Strain along [001] under uniaxial stress required for a given transverse strain in ZnFeSe2 (P-4m2)

The search determines the strain along [001] under uniaxial stress at which the transverse strain of ZnFeSe2 (P-4m2) reaches -0.368 % to within 0.040 %, using rev-vdW-DF2 calculations in VASP. The runs are restricted to -2, -1, +1 and +2 %.

A first calculation at -2 % yields 0.427 %. With the current value too high, the search moves to +1 %, because a crystal that is stretched in one direction usually shrinks across it. This setting gives -0.192 %. By a straight line through the two latest runs, the target lies at about +1.9 %, so +2 % is next, giving -0.365 %. The result matches the target of -0.368 % within the tolerance, so the search ends after three runs.